**Adjusting the share of Co replaced by Cu to bring In2CoAu (Cmmm) to a target density**

The task is to find the share of Co replaced by Cu for which the density of In2CoAu (Cmmm) equals 9.666 g/cm³, allowing 0.020 g/cm³. Runs are done with PBE in the unnamed code. Only 0, 33.3, 66.7 and 100 % can be run, and nothing else is available.

At 66.7 % the result is 9.607 g/cm³. Since the value is too low and one run cannot show the trend, a run at 100 % follows. It gives 9.432 g/cm³. Since the last step went away from the target, the next run is at 33.3 %, on the other side. It gives 9.700 g/cm³. Between 33.3 % and 66.7 % there is no further setting, and the target of 9.666 g/cm³ sits between them. Neither result is within tolerance. Nearest: 33.3 %, giving 9.700 g/cm³. Interpolating linearly gives about 46 %.